# Locating a crystal with a set ionisation energy among sheets that contain chlorine

Which of 11 sheets that contain chlorine has an ionisation energy of 8.017 eV, within 0.090 eV? Candidates are run in turn with rev-vdW-DF2 in VASP 6.6.1.

The candidates and their band gaps, as obtained in earlier calculations, are listed here.

```
candidate                   form  band gap (eV)
PbCl2       parallel, Cl over Pb           2.99
Mg3ICl5             single layer           4.85
WCl2O2                  2 layers           1.88
Cr3AlCl4O4          single layer           0.88
Ge2NCl                  2 layers           0.91
CdSnCl4             single layer           2.99
MnSnCl6             single layer           1.16
ZnCl2               single layer           4.44
AlClO               single layer           5.78
TiNiCl6             single layer           1.22
CrClO               single layer           0.67
```

For sheets that contain chlorine, earlier results link a larger band gap to a mostly higher ionisation energy. The next candidate is chosen on that basis.

Run 1: Cr3AlCl4O4, 5.843 eV.

Below target. The next candidate, Mg3ICl5, has a larger band gap of 4.85 eV and returns 7.340 eV.

The value falls short of the target. Next is AlClO, which has a larger band gap (5.78 eV). Result: 7.994 eV.

This is the crystal that was looked for, and the search ends.